Goal: a transverse strain of 0.709 % for PtSn2Se6 (P-3m1), within 0.080 %, by adjusting the strain along [11-20] under uniaxial stress. All runs use PET-MAD-S 1.6+D3(BJ) in UPET 0.3.1. Runs are possible at -2.4, -1.2, +1.2 and +2.4 %, and at no settings outside this list.

The run at +1.2 % comes first and gives −0.382 %. So far the result has been too low. A crystal that is stretched in one direction usually shrinks across it, which is why I chose −1.2 % for the next run. The result was 0.390 %. The straight line through the last two results crosses the target at about −2.2 %. At the nearest setting, −2.4 %, I get 0.762 %. This result is close enough to the target of 0.709 %, and I end the search after three runs.